Aim: to find the share of Sr replaced by Ba at which the mean nearest-neighbour distance of SrMnO3 (P6_3/mmc) reaches 2.0771 Å, within 0.0020 Å. Method: PBE calculations in VASP. Calculations can be carried out at the following settings only: 0, 25, 50, 75 and 100 %.

Run 1, at 50 %, gives 2.1024 Å.

With the result above the target and only one point available, a probe at 100 % follows and yields 2.1193 Å.

The step went the wrong way, so the next run is at 0 %, on the other side. It gives 2.0760 Å.

This is within the tolerance, and the search ends.